The density of TiCo6Ge6 (P6/mmm) depends on the biaxial strain in the (11-20) plane. We look for the setting that gives 8.655 g/cm³, within 0.020 g/cm³. Each run uses PBEsol in GPAW. We restrict the search to the settings we can compute, which are -2, -1, 0, +1 and +2 %.

At +2 % the calculation gives 8.309 g/cm³. Physics points the way here: stretching a crystal usually lowers its density. With the value too low, we pick +1 %. The result is 8.421 g/cm³. A straight line through the last two runs reaches the target at about -1.1 %. The nearest available setting is -1 %. It gives 8.644 g/cm³. This is close enough. We end the search here.